Finding the biaxial strain in the (010) plane that gives Zr5Hf2N7 (C2/m) a chosen density

At what biaxial strain in the (010) plane does the density of Zr5Hf2N7 (C2/m) come to 9.56 g/cm³, within 0.03 g/cm³? I answered this with PBEsol calculations in VASP. Only a fixed set of settings was available for the calculations, namely -2.4, -1.2, 0, +1.2 and +2.4 %, so the answer has to be one of these.

I started at 0 %, which gives 9.26 g/cm³. It is known that stretching a crystal usually lowers its density. As the result up to this point was too low, this pointed towards −2.4 %, which gave 9.55 g/cm³. This is within the tolerance, so the search ended here.